**Which biaxial strain in the (0001) plane gives Cd3Hg3SeS5 (P3m1) the wanted mean nearest-neighbour distance**

I want to know at which biaxial strain in the (0001) plane the mean nearest-neighbour distance of Cd3Hg3SeS5 (P3m1) reaches 2.538 Å, within 0.001 Å. I answer this with PBEsol calculations in VASP. The available runs cover -3, -2, -1 and 0 % and nothing in between.

Starting at 0 %, I obtain 2.546 Å.

With the value too high, I used what is known from physics: stretching a crystal usually moves its atoms apart. That pointed me to −1 %, and the run gave 2.538 Å. This result meets the target within the tolerance, and two runs were enough.